# Finding the strain along [010] under uniaxial stress that gives OsP2 (Pnnm) a target mean nearest-neighbour distance

We want the mean nearest-neighbour distance of OsP2 (Pnnm) to come to 2.2914 Å, give or take 0.0010 Å, and we look for the strain along [010] under uniaxial stress that does this. Each run is a PBE calculation in the unnamed code. Keep in mind that runs are possible only at -0.8, 0, +0.8 and +1.6 %.

We start at +1.6 % and obtain 2.3064 Å. The value so far is too high. Since stretching a crystal usually moves its atoms apart, the next run uses 0 %, which gives 2.2909 Å. This matches the target of 2.2914 Å within the tolerance, so the search stops after two runs.